The target is a Fermi velocity of 5.440 ×10⁵ m/s for TiTaSi2 (P-6m2), with a tolerance of 0.080 ×10⁵ m/s. We vary the biaxial strain in the (010) plane and compute each setting with PBEsol in GPAW. Runs are possible only at -3.6, -2.4, -1.2 and 0 %, and the search therefore stays within this set.

At 0 %, the first calculation yields 6.619 ×10⁵ m/s.

The value from the first run is too high. That run used an extreme setting, so the search moves to the one side left open and tries -2.4 %. The result is 5.409 ×10⁵ m/s. This is close enough to the target of 5.440 ×10⁵ m/s, and the protocol ends after two runs.